Finding the biaxial strain in the (100) plane that gives P2Se5 (Fdd2) the right mean nearest-neighbour distance

Calculations with optB88-vdW in CP2K are used to track down the biaxial strain in the (100) plane at which the mean nearest-neighbour distance of P2Se5 (Fdd2) comes to 2.2114 Å, allowing a margin of 0.0007 Å. Runs are available at -2.4, -1.2, 0, +1.2 and +2.4 % and at no other settings.

To begin with, a run at 0 % gives 2.2073 Å. That is too low, but a single run does not reveal which way to go, so a second run follows at −2.4 %. It gives 2.2160 Å. A straight line through the last two runs reaches the target at about −1.1 %. The nearest available setting is −1.2 %, which gives 2.2112 Å. This result is close enough to the target of 2.2114 Å, and the search stops.